**Tuning the volume per atom of Sr2HfMnO6 (P4/mmm) by biaxial strain in the (001) plane**

For Sr2HfMnO6 (P4/mmm), we need the biaxial strain in the (001) plane at which its volume per atom comes to 12.903 Å³ within 0.050 Å³. We find it with PBEsol runs in VASP. Any run has to use one of -2.4, -1.2, 0, +1.2 and +2.4 %.

Starting at 0 %, the calculation yields 12.400 Å³.

So far the result is too low. Given that stretching a crystal usually gives it more volume, +1.2 % is the natural next step, and it gives 12.632 Å³.

Linearly, the last two runs point to about +2.6 %. Running at +2.4 %, the nearest available, yields 12.869 Å³.

This lies within the tolerance of the target, so the search ends after three runs.